# Finding a crystal with a given net spin moment per atom among films that contain aluminium

The aim is to find which of 10 films that contain aluminium has a net spin moment per atom of 0.577 μB, within 0.030 μB. The net spin moment per atom is calculated with r2SCAN in VASP 6.6.1, one candidate at a time. Before these calculations, all structures were relaxed with PBE.

For each candidate, the density of states near the Fermi level has been computed before. The following table lists these values.

```
candidate          crystal structure                     film  DOS within 0.2 eV of the Fermi level (states/eV per atom)
AlFe(110)                  CsCl type                    8.2 Å                                                      0.647
Mn3Cr2Al5Ge5(100)                  –  10 Å, Cr at the surface                                                      0.520
Al2CoRh(110)                  P4/mmm                    8.3 Å                                                      0.329
AlCoCu(110)             half-Heusler                    5.9 Å                                                      0.521
Al2Co3Ge(100)                      –   8 Å, Ge at the surface                                                      0.570
Li3Al2Fe3(110)                     –   8 Å, Li at the surface                                                      0.449
AlCo3Ni2Ir2(100)                   –  10 Å, Al at the surface                                                      0.925
Al2CoPt(110)                  P4/mmm                    8.5 Å                                                      0.342
Na2Mn3Al5Ge5(100)                  –  10 Å, Na at the surface                                                      0.414
Mn3Al5Fe2Ge5(100)                  –  10 Å, Fe at the surface                                                      0.415
```

In earlier results for films that contain aluminium, candidates with a higher density of states near the Fermi level have mostly had a larger net spin moment per atom. This is used here to narrow the choice.

The search starts with Li3Al2Fe3(110). Its calculated net spin moment per atom is 0.998 μB. The result lies above the target, so the next choice is Al2CoRh(110), with a lower density of states near the Fermi level of 0.329 states/eV per atom. This gives 0.143 μB. A straight line through the last two results puts the target at a density of states near the Fermi level of about 0.390 states/eV per atom. Of the candidates left, Na2Mn3Al5Ge5(100) (0.414 states/eV per atom) comes nearest, and it gave 0.558 μB. Its result matches the target of 0.577 μB within the tolerance, so the search stops after three runs with this crystal.